# Searching films with (110) faces for a target ionisation energy

The search covers 12 films with (110) faces and seeks an ionisation energy of 5.20 eV, within 0.08 eV. The ionisation energy of each candidate is calculated separately with PBE+D3 in VASP. Structural relaxation preceded these calculations and was performed with PBE.

Earlier calculations provide the band gap for all candidates. These values are collected below.

| candidate | crystal structure | film | band gap (eV) |
|---|---|---|---|
| GaCuSe2(110) | I-42d | 8.0 Å | 0.990 |
| MgZnO2(110) | P4/mmm | 8.6 Å | 1.177 |
| CdO(110) | zinc blende | 10.9 Å | 0.484 |
| SiO2(110) | C222_1 | 13.1 Å | 1.584 |
| RbKCl2(110) | P4/mmm | 19.7 Å | 4.764 |
| InSb(110) | zinc blende | 14.1 Å | 0.406 |
| CuInS2(110) | I-42d | 7.9 Å | 0.678 |
| NaS2(110) | I-42d | 10.3 Å | 1.836 |
| CuBr(110) | zinc blende | 12.1 Å | 1.162 |
| SiC(110) | zinc blende | 9.3 Å, H-capped | 2.026 |
| SiCO4(110) | C222_1 | 13.5 Å | 3.117 |
| InCuSe2(110) | I-42d | 8.3 Å | 0.612 |

The choice of candidates is guided by earlier results for films with (110) faces, in which a larger band gap mostly coincides with a higher ionisation energy.

Starting with NaS2(110), the ionisation energy is found to be 5.43 eV. To bring the value down, the next candidate is SiO2(110), with a smaller band gap of 1.584 eV. Its result is 6.51 eV. Contrary to the rule of thumb, SiO2(110) lies further from the target than the previous candidate. Other factors besides the band gap evidently matter, and the search goes on. To bring the value down, the next candidate is InSb(110), with a smaller band gap of 0.406 eV. Its result is 4.52 eV. A straight line through the previous two results reaches the target at a band gap of about 0.809 eV. Calculating CuInS2(110), the closest remaining candidate at 0.678 eV, gives 5.09 eV. Too low a value calls for a larger band gap, so GaCuSe2(110) (0.990 eV) follows. It gives 5.15 eV. This is the crystal that was looked for, and the search ends.